# Target electron affinity among single layers

Calculations with TPSS in VASP are made one candidate at a time to find which of 13 single layers has an electron affinity of 3.86 eV, within 0.10 eV. The geometries used here had been relaxed with PBE. The band gap of each candidate is known from earlier calculations and is listed below.

| candidate | band gap (eV) |
|---|---|
| ZrHfSe4 | 0.59 |
| Hf2Se3S | 0.72 |
| CaMgCl4 | 5.80 |
| MgCdCl4 | 4.45 |
| HfSe2 | 0.69 |
| Hf2SeS3 | 1.00 |
| ZrHfSeS3 | 0.96 |
| Zr2Hf2Se3S5 | 0.85 |
| GeO | 3.17 |
| SnO | 2.46 |
| ZrHfS4 | 1.27 |
| Ga2SeS | 2.17 |
| AlInCdTe4 | 0.40 |

As a guide, earlier data on single layers show that the electron affinity is mostly smaller for those whose band gap is larger.

The calculation for Hf2Se3S, chosen first, gives an electron affinity of 5.07 eV. With the result too high, the search turns to a larger band gap. SnO, with 2.46 eV, gives 2.68 eV. The linear estimate from the last two results is a band gap of about 1.60 eV. ZrHfS4, with 1.27 eV, is the nearest remaining candidate. Its result is 5.25 eV. Linear estimation from the last two results places the target near a band gap of 1.91 eV. The closest remaining candidate is Ga2SeS, at 2.17 eV, which gives 3.90 eV. This crystal therefore meets the criterion, and the search stops after four runs.